Which of these 11 crystals of two elements comes to a band gap of 3.62 eV within 0.10 eV? Candidates are taken one at a time, with HLE16 calculations in VASP 6.6.1. The geometries used here come from an earlier relaxation with HSE06. For guidance, the known mean atomic mass of each candidate:

| candidate | structure | mean atomic mass (u) |
|---|---|---|
| SiGe | P3m1 | 50.36 |
| Na3Sb | Fm-3m | 47.68 |
| Li3Sb | Fm-3m | 35.65 |
| BeSe | NiAs type | 43.99 |
| BaO | NiAs type | 76.66 |
| HfO2 | Pnma | 70.16 |
| In2O3 | R-3c | 55.53 |
| BiO2 | C2/c | 80.33 |
| InP | wurtzite | 72.90 |
| SnS2 | Fd-3m | 60.94 |
| ZnS | P6_3mc | 48.72 |

As a guide: in earlier results for crystals of two elements, a higher mean atomic mass usually came with a larger band gap.

A first run on Li3Sb returns a band gap of 1.14 eV.

Since that is too low, HfO2 is run next for its higher mean atomic mass (70.16 u). It gives 3.71 eV.

This crystal meets the target of 3.62 eV, so no further candidates need checking.